The band gap of InBr (Cmcm) should come to 0.70 eV, within 0.02 eV. Runs with AM05 in VASP search for the biaxial strain in the (010) plane that gives it. Calculations can be done at -4.5, -3, -1.5 and 0 % and at no other settings.

The search starts at 0 %, which gives 0.92 eV. Because the first run already sits at the end of the available range and its result is too high, the search continues on the one remaining side with −1.5 %, which yields 0.80 eV. A straight line through the two latest runs hits the target at about −2.8 %. At −3 %, the nearest available setting, the result is 0.69 eV. The run at −3 % gives 0.69 eV, which meets the target of 0.70 eV.